The pressure at which the density of NiPd4Pt3Si8 (Pm) reaches 9.63 g/cm³, within 0.03 g/cm³, is sought by calculations with LDA in VASP 6.6.1. Runs are restricted to 0, 3, 6, 9 and 12 GPa.

A value of 9.48 g/cm³ results from the initial run at 0 GPa. The value obtained so far is too low. Since pressure raises the density, 6 GPa was run next, and 9.76 g/cm³ was obtained.

A straight-line estimate through the last two points gives about 3.2 GPa. The nearest available setting is 3 GPa, and it yields 9.62 g/cm³. The result is close enough to 9.63 g/cm³, so the search is ended. In total, three runs were made.